The aim is to identify the strain along [100] under uniaxial stress for which the volume per atom of Ga4Sb2AsP (Pm) equals 25.92 Å³ to within 0.02 Å³. This is addressed by calculations with SIESTA at the PBE+D3 level. Only the settings -2.4, -1.2, 0, +1.2 and +2.4 % could be sampled in the runs.

At +1.2 %, a value of 25.97 Å³ is obtained.

It is known that stretching a crystal usually gives it more volume. With the value so far too high, -1.2 % was therefore calculated next, giving 25.74 Å³.

With the target between the values obtained at -1.2 % and +1.2 %, the next run is placed at 0 % and gives 25.86 Å³.

Between the neighbouring settings 0 % and +1.2 %, the calculated values enclose the target of 25.92 Å³, yet neither is close enough to it. Of the two, +1.2 % is closer, giving 25.97 Å³. The target is estimated by linear interpolation to be reached near +0.7 %.